The task: find one of 10 crystals that contain germanium whose minimum optical phonon frequency is 26 cm⁻¹, within 3 cm⁻¹. We calculate candidates one by one with PBEsol in the unnamed plane-wave code. Earlier work gives us the bulk modulus for all candidates. The table collects them.

| candidate | bulk modulus (GPa) |
|---|---|
| ZrHfGe2O8 (Cm) | 181.4 |
| Zn2SiGeP4 (I-4) | 87.8 |
| SiGe3Sn2 (P3m1) | 59.0 |
| HfGeO4 (Pmn2_1) | 224.0 |
| Cs4GeSnCl12 (R-3m) | 11.1 |
| GaNi4Ge3 (Im-3m) | 156.8 |
| MoSiGe (Fdd2) | 194.2 |
| SrMg2InGe (I4mm) | 43.9 |
| HfVGe2 (P4/mmm) | 118.0 |
| Ti2Pt2SiGe (R3m) | 173.2 |

Earlier data on crystals that contain germanium show a trend. Those with a higher bulk modulus mostly also have a higher minimum optical phonon frequency. We let this trend guide the search. The first candidate is HfGeO4. Its minimum optical phonon frequency comes out as 90 cm⁻¹. Above the target. Next comes Zn2SiGeP4, with a lower bulk modulus of 87.8 GPa. It gives 97 cm⁻¹. Here the guide does not hold. Zn2SiGeP4 moves away from the target, so the bulk modulus is not the whole story. We go on. We need a lower value, so we move to a lower bulk modulus. Cs4GeSnCl12 has 11.1 GPa and gives 27 cm⁻¹. This crystal meets the target. No further calculation is needed.